### A search over biaxial strain in the (11-20) plane for a given volume per atom in SiO2 (P6_222)

We want to find the biaxial strain in the (11-20) plane at which SiO2 (P6_222) has a volume per atom of 13.373 Å³, within 0.020 Å³. The runs are done with non-SCC DFTB, using DFTB+ 25.1. The calculations are limited to a fixed set of settings, namely 0, +1, +2 and +3 %, and no values in between are available.

We begin at +2 % and obtain 13.251 Å³. The value so far is too low. Since stretching a crystal usually gives it more volume, the next setting should lie on the side this indicates, and so we take +3 %, which gives 13.366 Å³. That meets the tolerance, and we can stop after two runs.